This experiment determines, with PET-OMat-S in UPET 0.3.1, the biaxial strain in the (001) plane at which TiSnPb2O6 (P4mm) has a density within 0.050 g/cm³ of 7.768 g/cm³. The available settings are limited to -4.5, -3, -1.5 and 0 %, and each run uses one of these.

The first run is made at 0 % and gives 8.121 g/cm³. The first run used an end setting of the range and its result was too high, so only settings on one side remain. The next is −3 %, which gives 7.654 g/cm³.

Between −3 % and 0 % the result passes the target. The intermediate setting −1.5 % gives 7.900 g/cm³. At this point the search stops without success. The results for the adjacent settings −3 % and −1.5 % lie on either side of the target of 7.768 g/cm³, but neither is within the tolerance. Setting −3 % is the closer, with 7.654 g/cm³. Drawing a straight line between the two results gives about −2.3 % for the target.